Using PBE in VASP, I searched for the share of Al replaced by Ga at which Al2O3 (C2/m) has a mean nearest-neighbour distance of 1.8920 Å, to within 0.0040 Å. The available runs cover 0, 25, 50, 75 and 100 % and nothing in between.

I start at 0 % and get 1.8031 Å. My first run used a setting at one end of the available range, and the value came out too low. That left only the settings on one side. I ran 50 % next, and it gave 1.8662 Å. A linear estimate gives about 70 %. The nearest available setting is 75 %, and there the value is 1.8779 Å. The value moved toward the target but not enough, so I try 100 %, further along. It gives 1.8897 Å. This result meets the target within the tolerance, and four runs were enough.